Here the question is at what strain along [001] under uniaxial stress the mean nearest-neighbour distance of WMo2N3 (C2/m) comes to 2.1491 Å within 0.0020 Å, and it is answered by SevenNet-0 calculations run in SevenNet. At -2.4, -1.2, 0, +1.2 and +2.4 %, and at no other setting, runs could be performed.

Starting at 0 %, the calculation yields 2.1663 Å.

So far the result is too high, and stretching a crystal usually moves its atoms apart. The search therefore moves to -1.2 %, where the value is 2.1576 Å.

From a straight line through the two most recent results, the target should be met at roughly -2.4 %. At -2.4 %, the nearest available setting, the result is 2.1492 Å.

That is close enough to 2.1491 Å, and the search concludes after three runs.